This problem asks for the biaxial strain in the (0001) plane that brings the minimum direct gap of W2Mo2SeS7 (P3m1) to 1.336 eV, within 0.010 eV. Each run is a GFN1-xTB calculation in tblite 0.8.0. A run may be performed at each of the settings -1.5, -1, -0.5 and 0 %, but at no other setting.

The search begins at 0 %, where the result is 1.272 eV.
The first run, at the extreme setting, gave a value that was too low, which leaves only one direction open. The run at -1 % comes next and yields 1.397 eV.
A linear estimate from the last two results places the target at about -0.51 %. The closest setting available, -0.5 %, gives 1.333 eV.
This lies within the tolerance of the target value, and no further runs are needed.

The following table records each of the runs described above, in the order in which they were made.

| strain (%) | minimum direct gap (eV) |
|---|---|
| 0 | 1.272 |
| -1 | 1.397 |
| -0.5 | 1.333 |